To find the pressure that brings the band gap of Na2YAuCl6 (Fm-3m) to 1.78 eV (tolerance 0.01 eV), we ran a series of optB88-vdW calculations in CP2K 2026.2. Only the settings 0, 2, 4 and 6 GPa are accessible in the present set of runs.

The first run, at 6 GPa, gives 1.59 eV. 4 GPa was tried next, because the first run, made at the end of the range of settings, gave a value that was too low and left candidates on one side only. It gave 1.68 eV.

At 2 GPa, the setting closest to the linear estimate of 1.8 GPa, the result is 1.75 eV. Moving further in the same direction, to 0 GPa, yields 1.80 eV. Linear interpolation between the results for the adjacent settings 0 GPa and 2 GPa reaches the target of 1.78 eV at about 0.8 GPa, but no available setting lies there. Both results fall outside the tolerance, and the closer one, 1.80 eV, belongs to 0 GPa.

In the following table, the runs are collected in the order in which they were carried out.

\begin{tabular}{lr}
\hline
pressure (GPa) & band gap (eV) \\
\hline
6 & 1.59 \\
4 & 1.68 \\
2 & 1.75 \\
0 & 1.80 \\
\hline
\end{tabular}